Which pressure puts the Fermi velocity of FeNiPd2 (P2/m) at 2.92 ×10⁵ m/s, allowing 0.01 ×10⁵ m/s either way? Runs with LDA in FLEUR MaX-R8.1 provide the answer. A separate method, PBEsol, was used to relax the structures first. The calculations could be run only at 0, 4, 8 and 12 GPa.

A first run at 0 GPa returns 2.88 ×10⁵ m/s. Starting at one end of the range gave a value below the target. The search can now only go in one direction. It continues with 8 GPa. The result there is 2.96 ×10⁵ m/s. A linear estimate from the last two runs puts the target near 4.0 GPa. We run at 4 GPa, the nearest setting. The result is 2.93 ×10⁵ m/s. This result is close enough to the target of 2.92 ×10⁵ m/s. The search is over after three runs.

The runs are gathered in the table that follows. Their order matches the order in which they were made.

\begin{tabular}{lr}
\hline
pressure (GPa) & mean Fermi velocity (×10⁵ m/s) \\
\hline
0 & 2.88 \\
8 & 2.96 \\
4 & 2.93 \\
\hline
\end{tabular}